### Finding the pressure that gives YSe (rock salt) the wanted Fermi velocity

At what pressure does the Fermi velocity of YSe (rock salt) come to 8.69 ×10⁵ m/s, within 0.02 ×10⁵ m/s? This is settled by calculations with SIESTA using vdW-DF-cx. In practice this question can only be addressed at 0, 1, 2, 3 and 4 GPa, since these are the only settings at which runs are possible.

The search begins at 0 GPa, where the result is 8.57 ×10⁵ m/s. A value that is too low at the very end of the range leaves only the settings on one side to be tried, and the search accordingly moved to 2 GPa, where the result was 8.80 ×10⁵ m/s. Linear estimation from the two most recent results places the target near 1.0 GPa. The closest setting on offer is 1 GPa, where the result is 8.69 ×10⁵ m/s. The result is therefore close enough to the target, and the search concluded after three runs.